**Which of the films that contain calcium has the wanted work function**

Goal: among 12 films that contain calcium, find one whose work function is 3.64 eV within 0.06 eV. Calculations use PBE in GPAW, one crystal at a time.

The table lists the mean nearest-neighbour distance of each candidate from earlier calculations.

```
candidate,crystal structure,film,mean nearest-neighbour distance (Å)
CaTiBePb2(100),P4/nmm,4.5 Å,2.720
CaLi2Si(110),P4/mmm,10.0 Å,2.724
CaAlSi(11-20),–,"10 Å, Ca at the surface",2.696
Sr3Ca(111),Cu3Au type,13.6 Å,4.061
CaGa2C2(110),P2/m,7.7 Å,2.074
CaLiMg2(11-20),–,"7 Å, Li at the surface",3.257
CaZrGa2Pb2(010),Amm2,6.5 Å,2.928
SrCaGe(100),Pnma,8.2 Å,3.137
CaAl2Ge2(11-20),P-3m1,6.3 Å,2.644
Ca2GeSn(010),Amm2,7.1 Å,2.906
Sr6CaY(111),–,"14 Å, Y at the surface",3.969
Ca2Li(110),–,"7 Å, Ca at the surface",2.977
```

We use a trend from earlier results for films that contain calcium: where the mean nearest-neighbour distance is larger, the work function is mostly smaller.

We start with Ca2GeSn(010), which gives 3.45 eV. Below target. CaLi2Si(110) has a smaller mean nearest-neighbour distance, 2.724 Å, and gives 3.21 eV. The result for CaLi2Si(110) moved away from the target, against the rule of thumb. So the mean nearest-neighbour distance is not all that counts. We continue. Since the result is too low, the next candidate has a smaller mean nearest-neighbour distance: CaGa2C2(110), at 2.074 Å, giving 3.67 eV. This crystal fits, and the search is done after three runs.